Using PET-OMAD-S in UPET, I searched for the strain along [100] under uniaxial stress at which CoB (Pnma) has a volume per atom of 7.54 Å³, to within 0.01 Å³. The available runs cover -1, 0, +1 and +2 % and nothing in between.

The first run, at 0 %, gives 7.51 Å³.

At this point the value was too low, and it is known that stretching a crystal usually gives it more volume. Following that, I tried +2 %, which gave 7.57 Å³.

From a straight line through the last two runs I expect the target near +1.0 %, so I go to +1 %, the closest available. The result is 7.54 Å³.

This lies close enough to the target of 7.54 Å³, and I stopped after three runs.